A crystal with a density of 5.07 g/cm³, within 0.07 g/cm³, is sought among 9 crystals that contain aluminium. One candidate at a time is calculated with LDA in CP2K 2026.2. The table gives the known mean atomic mass for every candidate.

| candidate | mean atomic mass (u) |
|---|---|
| AlInSn4N2 (P-6m2) | 80.58 |
| AlNiF5 (Immm) | 25.81 |
| AlGa4In3As8 (Pm) | 78.11 |
| AlGa2SbAs2 (Imm2) | 73.01 |
| Y2AlBN4 (Pmm2) | 33.95 |
| Al2SeS (P-6m2) | 41.25 |
| AlGa2Sb3 (P3m1) | 88.62 |
| AlGaIn2S6 (Cm) | 51.87 |
| Al2GaInP4 (Cm) | 45.30 |

Among crystals that contain aluminium, a higher mean atomic mass mostly goes with a higher density. This is known from earlier results. We use it to choose the next candidate.

1. The search starts with AlGa4In3As8, which gives 5.37 g/cm³.
2. This result is too high, so the next candidate should have a lower mean atomic mass. It is AlGa2SbAs2, with a mean atomic mass of 73.01 u, and gives 5.03 g/cm³.

The crystal therefore meets the target. No further candidates were examined.